The strain along [100] under uniaxial stress that gives TaWSe3S (Pm) a chosen mean nearest-neighbour distance

The search varies the strain along [100] under uniaxial stress until the mean nearest-neighbour distance of TaWSe3S (Pm) matches 2.4996 Å within 0.0007 Å, using r2SCAN+D3(BJ) in VASP 6.6.1. Only the settings -1.5, 0, +1.5 and +3 % are available for this search.

Starting at −1.5 %, the calculation gives 2.4865 Å. The value so far is too low. Since stretching a crystal usually moves its atoms apart, the search moves to +1.5 %, which gives 2.4980 Å. The value moved toward the target without reaching it. A run further on, at +3 %, gives 2.5013 Å. No available setting meets the target of 2.4996 Å. It lies between the results for the neighbouring settings +1.5 % and +3 %, neither of which comes close enough. The nearer one, +1.5 %, gives 2.4980 Å, and linear interpolation places the target near +2.2 %.